Among 15 crystals with the rock-salt structure, one with a lattice parameter a of 6.5683 Å within 0.1000 Å is sought. Each candidate is calculated separately using r2SCAN+D4 in VASP.

For all candidates the mean atomic mass is known in advance. The values are:

| candidate | mean atomic mass (u) |
|---|---|
| TmN | 91.5 |
| CdS | 72.2 |
| TmAs | 121.9 |
| NaCl | 29.2 |
| RbCl | 60.5 |
| LaSb | 130.3 |
| LiF | 13.0 |
| RbBr | 82.7 |
| RbF | 52.2 |
| LaS | 85.5 |
| RbI | 106.2 |
| TmP | 100.0 |
| AlAs | 51.0 |
| LiCl | 21.2 |
| LiH | 4.0 |

For crystals with the rock-salt structure, earlier results indicate that the lattice parameter a is mostly larger when the mean atomic mass is higher. This rule guided the next choice.

Starting with LaS, the calculated lattice parameter a is 5.8643 Å.

Because the result is too low, TmAs is calculated next, as its mean atomic mass of 121.9 u is higher. It gives 5.7657 Å.

The value for TmAs is further from the target than expected from its mean atomic mass, which shows that mean atomic mass is not all that counts. Since the value is too low, the next candidate should have a higher mean atomic mass. LaSb (130.3 u) is chosen and gives 6.5393 Å.

Since the result agrees with 6.5683 Å, this crystal is the one that was looked for.